Among 8 sheets that contain chlorine, one with an ionisation energy of 7.8 eV, within 0.1 eV, is sought. Each candidate gets a separate PBEsol+D3(BJ) calculation in GPAW 26.7.0. All calculations use structures previously relaxed with PBE+D3(BJ).

The band gap of every candidate is known from earlier calculations:

```
candidate          form  band gap (eV)
BiClO      single layer           2.66
GaTeCl         3 layers           2.19
AlCl3          3 layers           5.16
CaCdCl4    single layer           4.02
Mg2BrCl3       2 layers           5.43
LiBiCl4    single layer           2.79
ZnCd2Cl6       2 layers           3.73
Bi2BrClO2  single layer           2.39
```

Within sheets that contain chlorine, earlier results indicate that the ionisation energy is mostly higher where the band gap is larger. This guides which candidate comes next.

The search starts with BiClO, which gives 7.4 eV. Below the target. Next is ZnCd2Cl6, whose band gap is larger at 3.73 eV, giving 7.9 eV. That matches the target of 7.8 eV, so this is the crystal sought. The search ends after two runs.